Which biaxial strain in the (100) plane gives the wanted mean nearest-neighbour distance for Nb3Al7Ru2 (Fmmm)

Target: a mean nearest-neighbour distance of 2.691 Å for Nb3Al7Ru2 (Fmmm), within 0.002 Å. The setting to vary is the biaxial strain in the (100) plane. All runs use r2SCAN in GPAW. The search is limited to -1.5, -1, -0.5 and 0 %. Runs cannot be made at any other setting.

The opening run uses 0 %. It yields 2.731 Å. The value so far is too high. It is known that stretching a crystal usually moves its atoms apart. The next setting is therefore -1 %. It gives 2.706 Å. A linear estimate from the last two runs points to about -1.60 %. The closest setting that can be used is -1.5 %. The result there is 2.692 Å. The result meets the target of 2.691 Å within the tolerance. The search stops after three runs.